Calculations with PBE, run in Quantum ESPRESSO, are used to find the share of Ge replaced by Si that gives Ge2N2O (Cmc2_1) a band gap of 3.1 eV within 0.1 eV. Runs can be carried out at the following settings only: 0, 25, 50, 75 and 100 %.

At 50 %, the first calculation yields 3.7 eV.

Since the result lies above the target and the direction is not yet known, a second run is made at 100 %, giving 4.9 eV.

By a linear estimate from the last two runs, the target lies near 25 %. The closest available setting, 25 %, gives 3.1 eV.

The result lies within the tolerance of the target value, so the search is complete after three runs.